Question: which of 13 fluorine-doped crystals that contain nitrogen has a substitution energy of 1.4 eV, within 0.2 eV? The substitution energy is calculated with r2SCAN in VASP, one candidate at a time. Earlier calculations already provide the changes in volume per atom of the candidates, shown here:

```
candidate  crystal structure                     defect  change in volume (%)
HfN                rock salt  F-doped, cell of 32 atoms                  1.34
TiMoCN                  P3m1  F-doped, cell of 32 atoms                  0.89
Ti8N5                  P-4m2  F-doped, cell of 26 atoms                  1.12
Zr3HfCN3                P3m1  F-doped, cell of 32 atoms                  0.18
LiNO3                   R-3c  F-doped, cell of 30 atoms                  2.16
W3MoN4                 P-6m2  F-doped, cell of 24 atoms                  2.39
HfWCN                   P3m1  F-doped, cell of 36 atoms                  0.76
Zr2Ti2CN3               R-3m  F-doped, cell of 32 atoms                  1.09
ZrN                rock salt  F-doped, cell of 32 atoms                  1.22
NaNO2                   Imm2  F-doped, cell of 32 atoms                  0.79
TaNbN                   P31m  F-doped, cell of 27 atoms                  1.42
TaNO                  P2_1/c  F-doped, cell of 24 atoms                  0.58
ZrTiCN                   R3m  F-doped, cell of 28 atoms                  1.23
```

Since a larger change in volume per atom has mostly meant a higher substitution energy for fluorine-doped crystals that contain nitrogen in earlier results, the next candidate is picked by its change in volume per atom. The search starts with F-doped TaNbN, which gives 2.6 eV. This is too high. The next candidate should have a smaller change in volume per atom. F-doped TiMoCN, at 0.89 %, gives -2.7 eV. Linear estimate: a change in volume per atom of about 1.30 %. Nearest remaining candidate F-doped HfN (1.34 %), result 1.4 eV. With this result the search has found its crystal, after three runs.